Problem: which of 14 crystals of space group P3m1 has an elastic constant C11 of 276 GPa, within 10 GPa? The elastic constant C11 is calculated for one candidate at a time with PET-OMAD-S in UPET. For each candidate, the volume per atom from earlier calculations is listed here.

| candidate | volume per atom (Å³) |
|---|---|
| Zn2HgS3 | 21.095 |
| Ga2BAs3 | 19.552 |
| GaInBSb3 | 26.522 |
| Si5Ge3PbC3 | 16.602 |
| ScAlInN3 | 10.658 |
| ZnHgSeS | 23.741 |
| In2CS | 20.638 |
| MgSnPbSe3 | 25.035 |
| Al2InSb2As | 28.684 |
| HfTi2SiC4 | 12.867 |
| TaWCO | 12.464 |
| MgSnAs2 | 27.618 |
| TaV5CN5 | 8.885 |
| Al3SbAs2 | 24.873 |

Earlier results for crystals of space group P3m1 show that those with a larger volume per atom mostly have a lower elastic constant C11. This guides the choice of the next candidate.

A first calculation on ZnHgSeS returns 80 GPa.

Too low, then. Next is HfTi2SiC4, whose volume per atom of 12.867 Å³ is smaller, and it yields 240 GPa.

A straight line through the last two results puts the target at a volume per atom of about 10.420 Å³. Of the remaining candidates, ScAlInN3 (10.658 Å³) comes nearest and gives 389 GPa.

By a straight line through the two latest results, the target lies near a volume per atom of 12.333 Å³. Trying TaWCO (12.464 Å³) gives 273 GPa.

Since this crystal meets the target, the search is complete after four runs.